One candidate at a time, PET-OMAD-S runs in UPET look for a crystal among 11 crystals that contain aluminium with a formation energy of 0.1702 eV/atom, within 0.0200 eV/atom. The table lists the mean nearest-neighbour distance of each candidate, as known from earlier calculations.

```
candidate          mean nearest-neighbour distance (Å)
AlIn (P4/mmm)                                     3.06
Al2GaSb3 (P3m1)                                   2.65
YAl2Ga3N6 (P3m1)                                  1.95
Al3Ga2P5 (I-4m2)                                  2.36
HfNbAl6 (Cmmm)                                    2.73
Al2InP3 (Imm2)                                    2.39
AlIn2As3 (P-3m1)                                  2.72
Al3Sb2As (P3m1)                                   2.56
AlGa5In2P8 (P3m1)                                 2.39
AlIn2BN4 (P3m1)                                   1.83
Al3Cu3Ir2 (P-6m2)                                 2.45
```

Earlier results for crystals that contain aluminium show that a larger mean nearest-neighbour distance mostly goes with a higher formation energy, which guides the choice.

First up is AlIn2BN4, at −0.2551 eV/atom. The result is too low. Next comes Al3Ga2P5, whose mean nearest-neighbour distance is larger (2.36 Å). It gives −0.4996 eV/atom. Against the rule of thumb, Al3Ga2P5 lands further from the target. The mean nearest-neighbour distance alone does not decide the result, and the search continues. Since the result falls short of the target, the next candidate is chosen with a larger mean nearest-neighbour distance. This is HfNbAl6, with a mean nearest-neighbour distance of 2.73 Å, and its calculation yields −0.3935 eV/atom. To go up, the next choice is AlIn, whose mean nearest-neighbour distance of 3.06 Å is larger. It gives 0.1621 eV/atom. With this result the search has found its crystal, after four runs.